**Finding the biaxial strain in the (0001) plane that gives Sc2Ge2Se2S3 (P3m1) a chosen minimum direct gap**

Calculations with PBEsol in Quantum ESPRESSO 7.5 are used to find out at which biaxial strain in the (0001) plane the minimum direct gap of Sc2Ge2Se2S3 (P3m1) equals 0.864 eV, within 0.005 eV. A relaxation with rVV10 preceded these calculations and provided the crystal structures. Only the following settings are available for runs: -1, -0.5, 0, +0.5 and +1 %.

At -0.5 %, the starting point, the result is 0.891 eV. Too high, but a single point says nothing about the slope. We therefore run at -1 %, which gives 0.915 eV.

The linear estimate from the last two runs is about +0.06 %. The nearest setting we can use is 0 %, and it yields 0.867 eV. We have reached the target of 0.864 eV within the tolerance, which ends the search.